# A target mean nearest-neighbour distance among crystals that contain titanium

Among 10 crystals that contain titanium, we look for a mean nearest-neighbour distance of 2.72 Å with a tolerance of 0.03 Å. The mean nearest-neighbour distance of each candidate is calculated with PBE in VASP, one at a time. The mean atomic mass is known for all candidates and is given below.

| candidate | mean atomic mass (u) |
|---|---|
| Cs2TiAgF6 (Fm-3m) | 53.55 |
| HfTiN2 (P3m1) | 63.59 |
| Ti5Te4 (I4/m) | 83.30 |
| TiSnO3 (cubic perovskite) | 42.91 |
| Cs2TiWCl6 (P-3m1) | 71.02 |
| HfTiTaAl9 (Fmm2) | 54.18 |
| ZrHfTiO6 (P3m1) | 45.95 |
| HfTiSi4 (F222) | 56.45 |
| Zr2HfTiO8 (P-1) | 44.73 |
| TiTaV2O8 (Pm) | 38.22 |

Earlier results for crystals that contain titanium show that those with a higher mean atomic mass mostly have a larger mean nearest-neighbour distance. This rule guides the choice of the next candidate.

Candidate 1 is Ti5Te4, with a calculated mean nearest-neighbour distance of 2.80 Å. To lower the result, we choose a lower mean atomic mass. The candidate Cs2TiWCl6 (71.02 u) gives 2.72 Å. This crystal meets the target of 2.72 Å within the tolerance. The search ends here, after two runs.